# Biaxial strain in the (001) plane needed for the target band gap of AlF3 (ReO3 type)

At which biaxial strain in the (001) plane does the band gap of AlF3 (ReO3 type) come to 7.8 eV, within 0.1 eV? We answer this with WC calculations in SIESTA. Calculations can be run at -2, -1, 0, +1 and +2 % and at no other settings.

The first run, at 0 %, gives 7.4 eV. This is too low, and one run does not show which way to go, so a second run follows at -2 %. It gives 7.8 eV. That lies within tolerance of the target of 7.8 eV. The search ends after two runs.